For TiNbN2 (P4/mmm), we look for the strain along [100] under uniaxial stress at which the volume per atom comes to 10.21 Å³, allowing 0.01 Å³ either way. We use PBE in the unnamed plane-wave code for each calculation. For this question, the runs are limited to -2, -1, 0, +1 and +2 %. Other settings cannot be computed here.

We start at +2 % and get 10.32 Å³. Our result is too high, so we need to move the setting. We know that stretching a crystal usually gives it more volume. That points us to 0 %, which gives 10.25 Å³. If we draw a straight line through the last two results, it hits the target at about -1.1 %. We run the nearest available setting, -1 %, and get 10.21 Å³. We have hit the target of 10.21 Å³ closely enough, so no more runs are needed. In total the search took three runs.

The table below lists every run described above, in the order in which it was made.

| strain (%) | volume per atom (Å³) |
|---|---|
| 2 | 10.32 |
| 0 | 10.25 |
| -1 | 10.21 |